### Which of the crystals that contain lead has the mean nearest-neighbour distance we want

Which of 10 crystals that contain lead has a mean nearest-neighbour distance of 2.9881 Å, within 0.0400 Å? To find out, we run optB88-vdW calculations in SIESTA 5.4.2, one candidate per run.

For every candidate, we already know the mean atomic mass, listed here:

```json
[
  {"candidate": "YPb3", "structure": "Cu3Au type", "mean atomic mass (u)": 178},
  {"candidate": "SnPbCl6", "structure": "P312", "mean atomic mass (u)": 67},
  {"candidate": "SiSnPb2Sb4", "structure": "I-4", "mean atomic mass (u)": 131},
  {"candidate": "Si3Pb", "structure": "Fmm2", "mean atomic mass (u)": 73},
  {"candidate": "Zr3Cu4Pb2", "structure": "P-62m", "mean atomic mass (u)": 105},
  {"candidate": "Pb2SeS", "structure": "R-3m", "mean atomic mass (u)": 131},
  {"candidate": "AlCu6Pb", "structure": "Pmm2", "mean atomic mass (u)": 77},
  {"candidate": "Y2ZrPbO6", "structure": "R32", "mean atomic mass (u)": 57},
  {"candidate": "PbO", "structure": "rock salt", "mean atomic mass (u)": 112},
  {"candidate": "Sn2Pb4Sb2O13", "structure": "Imm2", "mean atomic mass (u)": 72}
]
```

Here is what guides the choice: among crystals that contain lead, a higher mean atomic mass mostly goes with a larger mean nearest-neighbour distance, going by earlier results.

1. Our first calculation is for SnPbCl6, which comes to 2.5730 Å.
2. The result lies below the target. The next candidate therefore has a higher mean atomic mass, namely Zr3Cu4Pb2 at 105 u, and gives 2.6062 Å.
3. This undershoots. The search turns to SiSnPb2Sb4, whose mean atomic mass is higher at 131 u. The result is 2.9874 Å.

So this is the crystal we were looking for.